The question here is at which biaxial strain in the (001) plane the density of In2Si2O7 (C2/m) reaches 4.94 g/cm³, within 0.01 g/cm³, and we answer it with PBEsol calculations in VASP 6.6.1. Because runs can only be done at -1, 0, +1 and +2 %, the question has to be settled at one of these settings.

At 0 %, the first calculation yields 4.98 g/cm³.
Our current value is too high. Physics points the way here: stretching a crystal usually lowers its density. Following that, we moved to +1 % and obtained 4.94 g/cm³.
This meets the tolerance, and the search is finished.